### Selection of crystals that contain gallium by bulk modulus

Calculations with SevenNet-l3i5 in SevenNet are used to search 14 crystals that contain gallium for a bulk modulus of 66.9 GPa, within 6.0 GPa. One candidate is calculated at a time.

The candidates and their volume per atom, as obtained in earlier calculations, are listed in the table below.

```
candidate      structure  volume per atom (Å³)
AlGaIn2Te3Se        Immm                 27.88
ScGa3         Cu3Au type                 17.53
Al2Ga2InAs5         Imm2                 24.91
Ga4In2Sb4AsP          Pm                 29.05
Sc5Ga2N7            C2/m                 11.09
MgGa3Ni4            R-3m                 12.68
Y2GaN3              P3m1                 16.27
ScGa2InO6          P-3m1                 11.64
GaPt3         Cu3Au type                 15.36
Y2Sc6AlGaN10          P1                 11.85
Ga5InSb3P3            Cm                 25.75
Ga4InSb5            Imm2                 30.94
Ga4In2As5P            Cm                 25.09
Al2Ga5InP8           I-4                 21.48
```

The selection relies on a trend seen in earlier results for crystals that contain gallium: those with a larger volume per atom mostly have a lower bulk modulus.

The initial candidate is GaPt3, which gives 216.7 GPa. The result lies above the target, so Ga4InSb5 is taken next because of its larger volume per atom of 30.94 Å³. It gives 26.7 GPa. The linear estimate based on the last two results corresponds to a volume per atom of approximately 27.64 Å³. The next candidate is therefore AlGaIn2Te3Se, with 27.88 Å³, which gives 37.6 GPa. A straight line through the last two results puts the target at a volume per atom of about 19.65 Å³. Of the remaining candidates, Al2Ga5InP8 comes nearest (21.48 Å³), and it gives 72.2 GPa. The search is therefore complete, with this crystal as the result after four runs.